Finding the biaxial strain in the (0001) plane that gives NbMoTeSe3 (P3m1) a chosen mean nearest-neighbour distance

Which biaxial strain in the (0001) plane gives NbMoTeSe3 (P3m1) a mean nearest-neighbour distance of 2.6017 Å? The tolerance is 0.0010 Å. Runs with r2SCAN+D3(BJ) in GPAW 26.7.0 settle this. Each run must use one of the settings -1, 0, +1 and +2 %.

Starting at +2 % gives a value of 2.6100 Å.

It is known that stretching a crystal usually moves its atoms apart. The value reached so far is too high. The next run therefore uses +1 %. Its result is 2.6021 Å.

The tolerance is met. The search is complete after two runs.